## Screening crystals that contain bromine by density

Among 13 crystals that contain bromine, we want one whose density is 2.70 g/cm³, within 0.08 g/cm³. The density comes from MACE-MPA-0 calculations in MACE 0.3.16, one crystal at a time. The mean atomic mass of each candidate is already known. It is listed below.

```
candidate         structure  mean atomic mass (u)
NaTiBrN                 R3m                 41.19
CsBaBr3                Pnma                101.99
In3BrO4              P4/mmm                 61.04
CsTlBr3               Fm-3m                115.40
SrBr2              fluorite                 82.48
RbKBrNO8              I-4m2                 28.87
Na3I2Br               P-3m1                 67.11
Na3BrCl2              P-6m2                 36.63
RbMgHBr2               Pmmm                 54.12
KBr               CsCl type                 59.50
SrCaBrCl3               R3m                 52.33
Rb3BrO                Pm-3m                 70.46
KPbBr3     cubic perovskite                 97.20
```

We use a trend from earlier results. In crystals that contain bromine, a higher mean atomic mass usually comes with a higher density.

1. We start with Na3I2Br. Its density comes out as 3.44 g/cm³.
2. The result is too high. Next comes a crystal with a lower mean atomic mass. We take SrCaBrCl3 (52.33 u) and get 3.02 g/cm³.
3. A linear estimate from the last two results gives a mean atomic mass of about 41.07 u. Among the crystals left, NaTiBrN is nearest, at 41.19 u. It gives 4.10 g/cm³.
4. Against the rule of thumb, NaTiBrN moves us away from the target. The mean atomic mass is clearly not all that counts. The search continues. A candidate with a lower mean atomic mass should bring the value down. The next one is RbKBrNO8, whose mean atomic mass is 28.87 u, and it gives 2.65 g/cm³.

RbKBrNO8 gives 2.65 g/cm³. This meets the target of 2.70 g/cm³. It took four runs.